For Nb2PdS6 (single layer), the share of S replaced by Se is sought that brings the lattice parameter a to 3.311 Å, within 0.003 Å, using PET-OMat-S calculations in UPET. Only the settings 0, 16.7, 50, 83.3 and 100 % can be computed.

A first calculation at 16.7 % returns 3.318 Å. This is too high, and a single run does not show which way to go. A second run at 0 % gives 3.302 Å. No setting meets the tolerance. The results for 0 % and 16.7 % bracket the target of 3.311 Å, but neither lies within tolerance. The closest is 16.7 %, at 3.318 Å. A straight line between the two results reaches 3.311 Å at about 9 %.